Searching crystals that contain lithium for a target Debye temperature

The target is a Debye temperature of 441.7 K, within 10.0 K. There are 13 crystals that contain lithium to choose from. Candidates are calculated one by one, using MACE-MPA-0 in MACE 0.3.16. The table below shows the volume per atom for each candidate. These values come from earlier calculations.

```
candidate       structure  volume per atom (Å³)
Li2MgPb          P6_3/mmc                22.720
Li2ZnO2            P2_1/c                11.001
LiGeNO             Pca2_1                11.358
LiSn2BiO6          P4/mmm                13.400
LiGaS2              I-42d                20.584
Li3GaMo2As2O14        P-1                11.972
Li4GeO4               P-1                10.321
Li3NbS4             P-43m                29.058
Li2MnCl4           I4/mmm                20.122
Li10PNCl4              Pm                16.272
LiZn2O3              C2/c                 9.603
BaLiBi              P-6m2                34.608
NaLiTa2O6            Cmmm                11.967
```

Among crystals that contain lithium, a larger volume per atom mostly goes with a lower Debye temperature. Earlier results show this. We use it to pick the next candidate. Start with BaLiBi. The calculation gives 154.6 K. The value is too low. The next crystal, Li2MnCl4, has a smaller volume per atom: 20.122 Å³. It gives 355.1 K. A linear estimate points to a volume per atom of roughly 13.865 Å³. Of the remaining crystals, LiSn2BiO6 is closest, with 13.400 Å³. The calculation gives 439.9 K. That is close enough to 441.7 K. So this crystal is the answer. It took three runs.